# Selecting crystals of space group P4mm by their minimum direct gap

The aim was to find which of 8 crystals of space group P4mm has a minimum direct gap of 2.2 eV, within 0.1 eV. Candidates were calculated one after another using vdW-DF-C09 in SIESTA 5.4.2.

The table below lists the volume per atom of each candidate, taken from earlier calculations.

```
candidate	volume per atom (Å³)
MgSn5O6	17.321
MgSnO2	16.837
TiSnPb2O6	13.311
MgPbO2	16.915
MgTiSe3	27.142
MgTiS3	23.192
CdSn5O6	17.327
MgTiO3	12.067
```

For crystals of space group P4mm, earlier results indicate that the minimum direct gap is mostly smaller where the volume per atom is larger. The choice of candidates follows this trend.

For the first candidate, MgTiSe3, the minimum direct gap came out as 0.5 eV.

With the result below the target, we turned to CdSn5O6, whose volume per atom of 17.327 Å³ is smaller. It yielded 0.9 eV.

Since the value was below the target, we chose a crystal with a smaller volume per atom. The choice was MgTiO3, at 12.067 Å³, which gave 3.2 eV.

A linear estimate based on the last two results points to a volume per atom of about 14.354 Å³. The next candidate was therefore TiSnPb2O6, at 13.311 Å³, which gave 2.2 eV.

It is therefore the crystal that was looked for. The search required four runs.